AlGaIn2O6 (P-6m2): choice of biaxial strain in the (0001) plane for a target maximum zone-centre phonon frequency without LO shift

PBE calculations in VASP are used to find the biaxial strain in the (0001) plane that gives AlGaIn2O6 (P-6m2) a maximum zone-centre phonon frequency without LO shift of 699.53 cm⁻¹. A result within 0.70 cm⁻¹ counts as a match. Runs are available only at -0.5, 0, +0.5 and +1 %.

First run: 700.93 cm⁻¹ at +1 %. The first run sat at the edge of the available settings. It came out too high. Settings on only one side are left to try. The run with +0.5 % gives 697.54 cm⁻¹. Between +0.5 % and +1 % there is no further setting. The target of 699.53 cm⁻¹ lies between their two results. Each misses it by more than the tolerance. The closer is +1 %, giving 700.93 cm⁻¹. A linear estimate places the target near +0.79 %.